## Selecting from crystals of four elements by minimum direct gap

Which of 13 crystals of four elements has a minimum direct gap of 3.192 eV, within 0.100 eV? To answer this, we calculate the minimum direct gap with LDA in CP2K 2026.2, one candidate at a time. Earlier calculations already give the formation energy of each candidate, as listed in the table below.

```
candidate   structure  formation energy (eV/atom)
MgAlGaO4          R3m                     −2.6184
AlGa5Sb5As       Pmm2                     −0.1836
YInAg2S4          I-4                     −0.8811
Al2GaInP4        Pmm2                     −0.4708
AlGa4In3P8         Pm                     −0.3395
Al2GaBSb4        Pmm2                      0.0769
Y3AlInN5          R3m                     −1.5147
AlGa2BAs4         R3m                     −0.1454
B6AsP2N3         P31m                     −0.3398
Y2ScInN4           Cm                     −1.6499
CdHgSnSe3        P3m1                     −0.2322
La2ZnSnO6         R-3                     −2.7402
As4Te4SeS        P2/m                     −0.0983
```

Among crystals of four elements, earlier results show a general pattern: where the formation energy is higher, the minimum direct gap is mostly smaller. This helps guide the search.

1. Our first choice is AlGa5Sb5As, and its minimum direct gap turns out to be 0.174 eV.
2. As the value falls short of the target, a crystal with a lower formation energy is chosen next. This is La2ZnSnO6, at −2.7402 eV/atom, and the result is 3.233 eV.

That is close enough to 3.192 eV, and the search ends with this crystal.